At which biaxial strain in the (0001) plane does the mean nearest-neighbour distance of ZrHfMo2N4 (P-6m2) come to 2.1903 Å, within 0.0020 Å? This is answered with calculations in UPET, using PET-OMat-S. The only settings that can be computed are -2, -1, 0, +1 and +2 %.

The first run is at 0 %. It gives 2.2090 Å.

At this point the value is too high. The relevant fact is that stretching a crystal usually moves its atoms apart. This points to -2 % as the next setting. The run gives 2.1912 Å.

The result lies within the tolerance. The search took two runs in total.